The strain normal to the plane of ZrNiSi2 (Pmn2_1) is to be brought to 1.32 %, with a tolerance of 0.10 %, by varying the biaxial strain in the (100) plane. All values are obtained from PBEsol calculations in VASP. Calculations can be carried out at the following settings only: -1.5, -0.75, +0.75 and +1.5 %.

The search is begun at +1.5 %, where -1.22 % is found. The next setting is fixed by the observation that a crystal that is stretched in a plane usually gets thinner across it. As the present value is too low, the run is made at +0.75 %. It gives -0.63 %.

Drawing a straight line through the two most recent results places the target at about -1.73 %. The calculation is carried out at -1.5 %, the setting closest to this, giving 1.29 %. The required value, 1.32 %, is reproduced within the tolerance, and the search is concluded.